**Picking one of the crystals that contain rhodium to match a mean nearest-neighbour distance**

Calculations with PET-OMat-S in UPET 0.3.1, done one candidate at a time, were used to find which of 13 crystals that contain rhodium has a mean nearest-neighbour distance of 2.8179 Å, within 0.0300 Å.

The mean atomic mass of each candidate is already known:

| candidate | structure | mean atomic mass (u) |
|---|---|---|
| RhAs | NiAs type | 88.9 |
| Hf2GaRh | Pmmm | 132.4 |
| Al6CuRh | P-6m2 | 41.0 |
| Rh4SnAs | R-3m | 100.9 |
| Rh7W | Fm-3m | 113.0 |
| RhRu5 | Pmm2 | 101.4 |
| BaSrRhO4 | I4mm | 56.0 |
| MnRhB2P2 | Pm | 40.2 |
| Al2NiCu2Rh3 | Fmm2 | 68.6 |
| LiPtRhBi | F-43m | 128.5 |
| RhPb | P6/mmm | 155.1 |
| SrRhGe3 | I4mm | 81.7 |
| MnCrCoRh | P4/mmm | 67.2 |

In crystals that contain rhodium, the mean atomic mass and mean nearest-neighbour distance have mostly moved together in earlier results: a higher mean atomic mass, a larger mean nearest-neighbour distance. That is used to pick the next candidate.

Starting with BaSrRhO4, the mean nearest-neighbour distance comes out as 2.1895 Å. That is below target. Next is Hf2GaRh, with a higher mean atomic mass of 132.4 u. Result: 2.8574 Å. Linear estimate from the last two points: mean atomic mass about 127.9 u. Nearest candidate left: LiPtRhBi at 128.5 u. Result: 2.8028 Å. The answer is LiPtRhBi, with 2.8028 Å against a target of 2.8179 Å, after three runs.